Our aim was to identify, among 10 single layers, a crystal with an ionisation energy of 7.34 eV to within 0.07 eV. Each candidate's ionisation energy was calculated in turn with r2SCAN in GPAW. Before these calculations, the crystal structures had been relaxed with rev-vdW-DF2. As a starting point, the band gap of each candidate, obtained in earlier calculations, is given in the table below.

```
candidate  band gap (eV)
GaSBr               1.78
WS2                 2.02
SnSb2Te4            0.82
LiAgReI6            1.01
Ge2TeSe             0.65
InI                 2.59
WSe2                1.74
BP                  1.10
WO2                 1.54
PbBr2               3.24
```

The selection was guided by the trend seen earlier for single layers, in which a larger band gap mostly comes with a higher ionisation energy. A first calculation, for WO2, yielded an ionisation energy of 6.66 eV. That was lower than wanted, so the search continued with WS2, which has a larger band gap at 2.02 eV. Its result was 5.91 eV. Against our expectation, WS2 took us further from the target, which shows that the band gap is not the only factor involved. The search went on nonetheless. With the value below the target, we moved to PbBr2, whose band gap of 3.24 eV is larger, and found 7.31 eV. This is the crystal that was sought, so the search ended here after three runs.